### A search among crystals that contain tellurium for a wanted volume per atom

Calculations with PET-OMat-S in UPET are used to search 12 crystals that contain tellurium. The target is a volume per atom of 25.791 Å³, with a tolerance of 0.500 Å³. One candidate is calculated at a time.

The mean atomic mass requires no new calculation. The table shows it for every candidate.

| candidate | structure | mean atomic mass (u) |
|---|---|---|
| MgNiTe4 | P2_1/c | 98.90 |
| W5Te8 | P-3m1 | 149.23 |
| Cu3SbTe4 | Pmm2 | 102.85 |
| Mg4TeO7 | F-43m | 28.07 |
| SbTe3H | R-3 | 101.11 |
| Zn8Cd2TeSeS8 | Pm | 60.55 |
| Mg3Cd3Te5Se | Cm | 93.93 |
| TeS3 | Im-3m | 55.95 |
| CuSbTe2 | R-3m | 110.13 |
| Al2GaIn5Te8 | C2 | 107.41 |
| Sc6GaTe2 | P-62m | 66.07 |
| Zn5TeSeS3 | Imm2 | 62.97 |

For crystals that contain tellurium, earlier results indicate that the mean atomic mass and the volume per atom tend to rise together. This informs which candidate to try.

First, Mg4TeO7 is calculated. Its volume per atom is 13.605 Å³.

The result lies below the target. We therefore turn to a crystal with a higher mean atomic mass: SbTe3H, at 101.11 u. Its value is 26.297 Å³.

The last two results define a straight line. It reaches the target at a mean atomic mass of about 98.20 u. Among those left, MgNiTe4 is closest, at 98.90 u, and gives 25.875 Å³.

With this result the target is met. The search ends here.